At which pressure does the mean nearest-neighbour distance of Ga2InAs3 (Imm2) come to 2.4474 Å, within 0.0010 Å? Runs with LDA in SIESTA 5.4.2 were made to find out. Only the settings 0, 0.5, 1, 1.5 and 2 GPa were available for the runs.

A first run at 0 GPa gave 2.4700 Å. The next setting, 1 GPa, was chosen on the side indicated by the fact that pressure usually brings the atoms closer together, as the value so far was too high. It gave 2.4584 Å. From the last two runs, a linear estimate pointed to about 1.95 GPa. At 2 GPa, the nearest setting available, the result was 2.4476 Å. With this the target was reached within the tolerance. The search took three runs in total.

The runs were made in the following order.

```
pressure (GPa)  mean nearest-neighbour distance (Å)
0                                            2.4700
1                                            2.4584
2                                            2.4476
```